Here the question is which of 9 crystals that contain sulfur gives a minimum direct gap of 1.7 eV. A deviation of 0.1 eV is allowed. The minimum direct gap is calculated candidate by candidate, using LDA in GPAW. The structures came from an earlier relaxation. That relaxation used r2SCAN.

The mean atomic mass is already available for all candidates. The table gives it.

```
candidate        mean atomic mass (u)
Li2YScS4 (C2/m)                 34.50
ZnCdSeS (R3m)                   72.21
Ca2MgS3 (Cc)                    33.44
PbS (rock salt)                119.63
Mg5PbSe3S3 (Cm)                 55.15
LiInS2 (I-42d)                  46.47
Pb2TeS (P4/nmm)                143.51
CdZnS2 (P3m1)                   60.48
Ga2TeSeS (Cc)                   75.62
```

Among crystals that contain sulfur, a higher mean atomic mass mostly goes with a smaller minimum direct gap. Earlier results show this. We use it to pick the next candidate.

First comes Ca2MgS3. Its result is 3.3 eV. This lies above the target. A higher mean atomic mass should help. Ga2TeSeS is taken next, with a mean atomic mass of 75.62 u. The result is 1.8 eV. That is close enough to 1.7 eV. So this crystal is the answer. It took two runs.